To find a crystal with a transverse speed of sound of 1.596 km/s (within 0.200 km/s) among 13 crystals of space group Pmmm, I ran PET-MAD-S 1.6 calculations in UPET 0.3.1, one candidate after another.

For each candidate, the mean nearest-neighbour distance is known from earlier work, and I've listed it below.

```
candidate   mean nearest-neighbour distance (Å)
ZrTi3Si4                                   2.63
CdSiB4                                     2.02
NbVSiGe                                    2.57
NbVSi2                                     2.54
Ti4CN3                                     2.12
Ru3WO8                                     1.95
ScVH2                                      1.84
CsPbIF2                                    2.82
ZnAgPt2                                    2.71
Zr2Pb2N3F3                                 2.26
TiNbSi2                                    2.59
Sc3InN4                                    2.25
ZrTi2VC4                                   2.15
```

Past results for crystals of space group Pmmm show the mean nearest-neighbour distance and transverse speed of sound moving in opposite directions for the most part, with a larger mean nearest-neighbour distance generally meaning a lower transverse speed of sound. That shaped the order of the search.

The search began with NbVSi2, giving 3.405 km/s.

Since the result is above the target, I picked CsPbIF2, whose mean nearest-neighbour distance is larger, at 2.82 Å. It came out at 1.003 km/s.

A linear estimate from the last two points suggests a mean nearest-neighbour distance of roughly 2.75 Å. The closest remaining candidate is ZnAgPt2 at 2.71 Å, which gave 1.644 km/s.

So this is the crystal in question, and the search ended after three runs.